V2H (C2/m): choice of biaxial strain in the (001) plane for a target strain normal to the plane

The target is a strain normal to the plane of -1.291 % for V2H (C2/m), with a tolerance of 0.300 %. The setting varied is biaxial strain in the (001) plane. Each run is a PBE calculation in GPAW 26.7.0. Runs are available only at -3, -1.5, +1.5 and +3 %.

The first run, at +3 %, gives -2.661 %. The last result was too low. The choice of the next setting follows from the fact that a crystal that is stretched in a plane usually gets thinner across it. That setting is -1.5 %. It yields 1.603 %. The last two points, joined by a straight line, meet the target at about +1.6 %. The closest setting on offer is +1.5 %. There the value is -1.411 %. This lies close enough to the target of -1.291 %. The search stops after three runs.